**Required biaxial strain in the (001) plane for a target mean nearest-neighbour distance in RuSi (CsCl type)**

For RuSi (CsCl type), which biaxial strain in the (001) plane gives a mean nearest-neighbour distance of 2.5460 Å within 0.0030 Å? Calculations with optB88-vdW in CP2K 2026.2 answer this. Runs are possible at -2, -1, 0, +1 and +2 % only.

First run, at 0 %: 2.5586 Å. The value so far is too high. Since stretching a crystal usually moves its atoms apart, the next setting is -2 %. It gives 2.5341 Å. A linear estimate puts the target near -1.0 %. The run at -1 %, the nearest available, gives 2.5460 Å. The target was 2.5460 Å. This result is within the tolerance, so the search stops.